# Search among crystals that contain strontium for a target effective hole mass

Target: an effective hole mass of 0.207 mₑ, within 0.040 mₑ. Candidates: 8 crystals that contain strontium. Each is calculated with PBE in CP2K, one at a time. The table below lists the minimum direct gap of each candidate from earlier calculations.

```
candidate            minimum direct gap (eV)
BaSrZr2O6 (Cmmm)                        3.33
BaSrMg4As4 (P-3m1)                      1.30
BaSrMg4Sb4 (P-3m1)                      1.23
SrHfAl2O6 (Imm2)                        4.10
Sr3Hf2SnO9 (P4/mmm)                     2.94
BaSrMg4P4 (P-3m1)                       1.82
BaSrSO (R3m)                            2.65
SrLi3ScTe4 (P-43m)                      1.91
```

Earlier results for crystals that contain strontium show that those with a larger minimum direct gap mostly have a larger effective hole mass. This guides the choice.

A first calculation on BaSrSO gives 0.639 mₑ.

Too high. Next is BaSrMg4P4, whose minimum direct gap is smaller at 1.82 eV. The result is 0.300 mₑ.

A straight line through the last two results puts the target at a minimum direct gap of about 1.59 eV. Of those left, BaSrMg4As4 is nearest, with 1.30 eV. It gives 0.234 mₑ.

This crystal matches the target. No further candidates are needed.